# A search over pressure for a chosen mean nearest-neighbour distance of Ti2NiPdSi4 (Pm)

Calculations with PET-OMat-S in UPET were used to determine at which pressure the mean nearest-neighbour distance of Ti2NiPdSi4 (Pm) came to 2.4298 Å, within 0.0010 Å. Runs were possible at 0, 1.5, 3 and 4.5 GPa and at no intermediate or further settings.

The search began at 0 GPa, which gave 2.4442 Å. At this stage the result was too high. It is known that pressure usually brings the atoms closer together, so the search moved to 1.5 GPa. There the value was 2.4366 Å. A linear estimate from the last two runs put the target at about 2.8 GPa, so the next run was made at the nearest available setting, 3 GPa. It gave 2.4294 Å. Since this fell within the tolerance, the search stopped after three runs.